We searched for the pressure that brought the mean nearest-neighbour distance of TaP (I4_1md) to 2.5023 Å, within 0.0020 Å, using PET-OMAD-S calculations performed with UPET. The grid of settings comprised 0, 2, 4 and 8 GPa only.

The first run, at 0 GPa, gave 2.5108 Å. The result was too high. It is known that pressure usually brings the atoms closer together. The search therefore moved to 4 GPa, and this run gave 2.4948 Å. From the last two points, a linear estimate put the target at roughly 2.1 GPa. The closest setting, 2 GPa, was used next and gave 2.5026 Å. This lay close enough to the target of 2.5023 Å, and the search stopped after three runs.